## Finding the strain along [0001] under uniaxial stress at which AlGaCu2O4 (P-3m1) reaches the wanted band gap

The task is to find the strain along [0001] under uniaxial stress at which AlGaCu2O4 (P-3m1) has a band gap of 1.238 eV, within 0.010 eV. I use PBE calculations in Quantum ESPRESSO for it. The geometries are those relaxed with PBEsol, a separate step with another method. Keep in mind that the setup allows -1, 0, +1 and +2 % and nothing else.

The first result, at 0 %, is 1.385 eV. The value lies above the target. To find the direction, I add a run at −1 %, which gives 1.454 eV. The linear estimate from the last two runs puts the target at about +2.1 %. At +2 %, the closest setting I can use, the value is 1.237 eV. This meets the target 1.238 eV within the tolerance, so no further runs are needed.